The task is to find the pressure that puts the volume per atom of Ti5Se4 (I4/m) at 17.164 Å³, with a tolerance of 0.080 Å³. We calculate with PET-OMat-S, using UPET 0.3.1. The available settings are 0, 2.5, 5 and 7.5 GPa. There are no runs at any other setting.

First run, at 0 GPa: 18.382 Å³. The value so far is too high. Since pressure lowers the volume per atom, the next setting to try is 2.5 GPa, on the side that this points to. It gives 17.865 Å³. A straight line through the last two runs reaches the target at about 5.9 GPa. The nearest available setting is 5 GPa, which gives 17.417 Å³. On a straight line through the last two results, the target sits at about 6.4 GPa. At 7.5 GPa, the nearest setting, we get 17.012 Å³. The search ends without a match. The target of 17.164 Å³ falls between the results for 5 GPa and 7.5 GPa, which are neighbours, but both miss the tolerance. 7.5 GPa comes closest with 17.012 Å³. Interpolating linearly gives about 6.6 GPa for the target.